Among 14 crystals that contain tungsten, we look for one with a volume per atom of 12.75 Å³, to within 0.30 Å³. Each candidate is calculated in turn with PBE, using VASP 6.6.1.

The following table shows the mean atomic mass, which is known for every candidate.

```
candidate           mean atomic mass (u)
VW2N3 (R32)                         76.8
NbAl7Rh3W (P312)                    64.5
Al3Ga3WO12 (R3)                     35.0
TaVWC2 (R3m)                        88.0
WN (NiAs type)                      98.9
Fe2WMoO8 (P2)                       43.3
W3Mo (Immm)                        161.9
CoNiW2 (P4/mmm)                    121.3
ZrHfW2Si2 (P-62m)                  115.6
WN (zinc blende)                    98.9
K3W4O12 (Im-3m)                     55.0
TaAlW4Mo2 (P4/mmm)                 141.9
TaCo4W (P-3m1)                     100.1
Cr2WMoN2 (P4mm)                     68.6
```

We are guided by earlier results for crystals that contain tungsten, in which those with a higher mean atomic mass mostly show a larger volume per atom.

The first candidate is NbAl7Rh3W, and its volume per atom comes out as 15.26 Å³. We are above the target, so we move to a lower mean atomic mass and take Al3Ga3WO12 (35.0 u). The result is 9.86 Å³. A straight line through the last two results puts the target at a mean atomic mass of about 50.8 u. Of the remaining candidates, K3W4O12 comes nearest (55.0 u), and it gives 12.78 Å³. The search is complete after three runs, since this crystal meets the requirement.